The density is to be calculated with PBEsol in the unnamed code, one crystal at a time, until one of 10 crystals that contain nickel is found with a value of 10.06 g/cm³, within 0.20 g/cm³. Known values of the mean atomic mass for the candidates are as follows.

```
candidate         mean atomic mass (u)
Ni2Cu3AgSn2 (Pm)                  81.7
Ni2O3 (R-3c)                      33.1
NiCuSi4 (R-3m)                    39.1
Al3NiCuIr (Cmcm)                  65.9
NiIrGe (P4/nmm)                  107.8
NiRuSi2 (Pmn2_1)                  54.0
MnNiSeS (R3m)                     56.2
CoNi3Ag4 (R3m)                    83.3
Ni3Pd3Sn2 (Pmm2)                  91.6
NiAg2Sn (Pm)                      98.3
```

Among crystals that contain nickel, a higher mean atomic mass has mostly gone together with a higher density in earlier results. The search uses this as a guide.

1. NiCuSi4 is calculated first, and its density is 4.69 g/cm³.
2. The result lies below the target, which points to a higher mean atomic mass. The next candidate is CoNi3Ag4, with 83.3 u, and it gives 10.14 g/cm³.

This value satisfies the tolerance, and the search among the crystals stops with this one.